Screening crystals that contain zinc for a prescribed bulk modulus

Which of the 12 crystals that contain zinc has a bulk modulus of 44.5 GPa? A result within 3.0 GPa is accepted, and the bulk modulus is obtained for each candidate separately from SevenNet-l3i5 calculations in SevenNet 0.13.0.

Earlier calculations provide the mean nearest-neighbour distance for every candidate, as given in the following table.

```
candidate    structure  mean nearest-neighbour distance (Å)
ZnSiSbP     I2_12_12_1                                2.408
Mg2ZnCdSe4      P4/mmm                                2.778
Zn7HgSeS7           Pm                                2.381
Zn2CuO3           Imm2                                1.983
SrZnAlSi2         P3m1                                2.653
Zn3CdO4          Pm-3m                                2.239
Zn3TeSe2          Imm2                                2.517
ZnF2            rutile                                2.065
Zn2CuO3             C2                                1.979
LaZnSbO         P4/nmm                                2.581
MgZn2CdTe4          Cm                                2.723
ZnCdTeSe          Pmm2                                2.610
```

Earlier results for crystals that contain zinc show that those with a larger mean nearest-neighbour distance mostly have a lower bulk modulus. This is used to guide the choice of the next candidate.

The first candidate is ZnF2, and its bulk modulus is found to be 97.3 GPa. As the result is too high, Zn3TeSe2 is taken next, its mean nearest-neighbour distance of 2.517 Å being larger. The calculation gives 52.5 GPa. The linear estimate from the last two results is a mean nearest-neighbour distance of about 2.598 Å. Since ZnCdTeSe, at 2.610 Å, is the closest candidate remaining, it is calculated next, giving 44.2 GPa. Since the target of 44.5 GPa is met within the tolerance, this crystal is taken as the answer.